At which biaxial strain in the (0001) plane does the minimum direct gap of Al2GaAs3 (P3m1) come to 1.27 eV, within 0.02 eV? The question was answered with r2SCAN calculations carried out in GPAW 26.7.0. Runs are available at 0, +0.5, +1 and +1.5 % and at no other settings, which means the setting in question can only be one of these.

A first calculation at 0 % yields 1.61 eV. The first run sat at one end of the available settings, and its value came out too high. That left settings on one side only, so the search moved to +1 %, which gave 1.40 eV. From a straight line through the last two runs, the target should be reached at about +1.62 %. The next run is therefore made at +1.5 %, the nearest setting available, and gives 1.28 eV. The result is within the tolerance of the target, which concludes the search.